At which pressure does the density of W3MoSi8 (C2/m) reach 9.336 g/cm³, within 0.010 g/cm³? This is answered here by calculations with PBEsol in VASP. For this question, results exist at 0, 2, 4 and 8 GPa only.

We begin at 0 GPa, where the calculation gives 9.034 g/cm³. The value so far is too low. Since pressure raises the density, the next setting to try is 2 GPa, which gives 9.112 g/cm³.

Drawing a straight line through the last two points gives about 7.7 GPa for the target. The nearest setting we can use is 8 GPa. It gives 9.334 g/cm³. This is within the tolerance, so the search ends here.

All runs discussed so far are collected in the following table, in the order they were made.

```
pressure (GPa)	density (g/cm³)
0	9.034
2	9.112
8	9.334
```